We want to know the share of N replaced by P at which AlN (zinc blende) has a longitudinal speed of sound of 10.49 km/s, to within 0.10 km/s. The runs below were done with PBEsol in VASP. Results can be looked up for the settings 0, 25, 50, 75 and 100 %, but not for any intermediate setting.

The search begins with a run at 25 %. The result is 9.43 km/s. The result is below the target. A single run does not tell us the direction, so a second one follows at 50 %, giving 8.56 km/s. That moved away from the target, so we turn around and try 0 %, which gives 10.56 km/s. Since this is within the tolerance, the search is complete. An interpolation between the runs suggests that exactly 10.49 km/s corresponds to about 1.5 %.